To locate the biaxial strain in the (0001) plane that brings the density of ZnCdO2 (P3m1) to 6.53 g/cm³ (tolerance 0.01 g/cm³), we carried out a series of LDA calculations with SIESTA. Calculations are available only at the following settings: -1.5, -1, -0.5 and 0 %.

An initial calculation at 0 % yields 6.49 g/cm³.

It is known that stretching a crystal usually lowers its density. As the value so far was too low, the search moved to -0.5 %, where the result was 6.52 g/cm³. This agrees with the target of 6.53 g/cm³ within the tolerance, and the search ends after two runs.